## Locating the strain along [0001] under uniaxial stress that gives CoPdSeO (R3m) a chosen mean nearest-neighbour distance

Calculations with PBEsol, run in GPAW, are used to find the strain along [0001] under uniaxial stress at which CoPdSeO (R3m) has a mean nearest-neighbour distance of 2.063 Å to within 0.001 Å. No settings other than -1.5, -0.75, 0, +0.75 and +1.5 % are available for calculation.

The search starts at 0 %, which gives 2.057 Å. Current value: too low. As stretching a crystal usually moves its atoms apart, the search turns to +0.75 %, which returns 2.063 Å. That meets the target of 2.063 Å within the tolerance, and the search stops after two runs.